Among 13 crystals that contain nitrogen, which reaches a band gap of 4.1 eV to within 0.1 eV? Calculations with SIESTA 5.4.2 at the vdW-DF-C09 level, one crystal at a time, decide it. These calculations use structures relaxed with PBEsol. Known values of the mean atomic mass for the candidates:

\begin{tabular}{lr}
\hline
candidate & mean atomic mass (u) \\
\hline
Sc3In2N5 (R-3m) & 43 \\
ZrVRuN3 (P-6) & 48 \\
ScAlN2 (P3m1) & 25 \\
Ba2TaGaN4 (P4mm) & 73 \\
Si4GeSnN8 (P1) & 30 \\
GaAlN2 (I-42d) & 31 \\
Si3N4 (P6\_3/m) & 20 \\
Sc2AgSiN4 (P-6m2) & 35 \\
V2N (P-31m) & 39 \\
Al7InN8 (P4/mmm) & 26 \\
WMoN2 (P-6m2) & 77 \\
TaN (NiAs type) & 97 \\
Ba3GaN3 (P6\_3/m) & 75 \\
\hline
\end{tabular}

Following earlier results for crystals that contain nitrogen, in which a higher mean atomic mass mostly came with a smaller band gap, the choice is made accordingly.

We start with Ba3GaN3, which gives 0.4 eV. Too low. Next is Si3N4, with the lower mean atomic mass of 20 u, giving 4.1 eV. That matches 4.1 eV within tolerance, and this crystal is the one looked for, found after two runs.